# Tuning the strain normal to the plane of MnFeNi5Pd (Amm2) through the biaxial strain in the (001) plane

To find the biaxial strain in the (001) plane at which MnFeNi5Pd (Amm2) attains a strain normal to the plane of 1.50 %, within 0.30 %, we performed a series of PET-OMat-S calculations with UPET. Since runs are possible only at -3, -1.5, +1.5 and +3 %, the answer is restricted to these values.

The search started from -3 %, which gives a value of 3.08 %. It is known that a crystal that is stretched in a plane usually gets thinner across it. As the current result was too high, this pointed to -1.5 % as the next setting, and the run there gave 1.65 %. This value lies within the tolerance, so the search was complete after two runs.